We search 14 crystals with the half-Heusler structure for a Fermi velocity of 3.6 ×10⁵ m/s, within 0.3 ×10⁵ m/s, calculating one candidate at a time with PBEsol in CP2K 2026.2.

Earlier calculations provide the volume per atom for each of the candidates, which we collect in the table below.

```
candidate  volume per atom (Å³)
RuSiGe                     16.2
InCuSn                     21.7
TiFeSb                     17.4
MnPdSb                     19.8
NiPdSi                     14.2
InAuSn                     24.5
HfRuSi                     17.9
ScZnSb                     22.2
ZnHgAs                     22.2
NiIrSi                     13.9
MgPtSb                     21.2
MgZnSn                     22.6
LiMgBi                     23.7
MgCuSn                     20.4
```

For crystals with the half-Heusler structure, earlier results indicate that the volume per atom and the Fermi velocity mostly rise together, with a larger volume per atom going with a higher Fermi velocity. We let this guide the search.

1. We start with MgZnSn and obtain a Fermi velocity of 9.7 ×10⁵ m/s.
2. The result is too high, so we pick RuSiGe, which has a smaller volume per atom of 16.2 Å³. Its calculation gives 4.8 ×10⁵ m/s.
3. The linear estimate from the last two results is a volume per atom of roughly 14.6 Å³. Among those left, NiPdSi, at 14.2 Å³, is nearest, and its calculation gives 6.8 ×10⁵ m/s.
4. Contrary to the rule of thumb, NiPdSi takes us further from the target. The volume per atom evidently does not decide everything, and we go on from here. Since the result is above the target, we turn to a crystal with a smaller volume per atom, namely NiIrSi (13.9 Å³). It gives 3.6 ×10⁵ m/s.

We have therefore found the crystal in question and can stop here.